Search over biaxial strain in the (10-10) plane for a target density of HfMoN2 (P-3m1)

For HfMoN2 (P-3m1), the biaxial strain in the (10-10) plane is varied until the density is within 0.010 g/cm³ of 11.254 g/cm³. All runs use MACE-MPA-0 in MACE 0.3.16. Calculations are available only at -3, -2, -1 and 0 %.

Run 1: 0 %, result 11.144 g/cm³. Value so far: too low. Physically, stretching a crystal usually lowers its density. The search therefore moves to −2 %, with the result 11.348 g/cm³. The last two runs, joined by a straight line, give an estimate of −1.1 %. At −1 %, the nearest setting available, the result is 11.250 g/cm³. This is within the tolerance, and the search ends.